Which strain along [001] under uniaxial stress gives Ba3Sn2 (P4_32_12) a volume per atom of 40.130 Å³, within 0.010 Å³? Each run is an r2SCAN calculation in VASP. Only the settings -1.5, -1, -0.5 and 0 % are open for runs.

The first run, at −1.5 %, gives 39.861 Å³. Current value: too low. It is known that stretching a crystal usually gives it more volume. This points to −1 % as the next setting, and it gives 39.949 Å³. Drawing a straight line through the last two results gives about +0.03 %. 0 % is the nearest setting and yields 40.126 Å³. This is within the tolerance, so the search ends.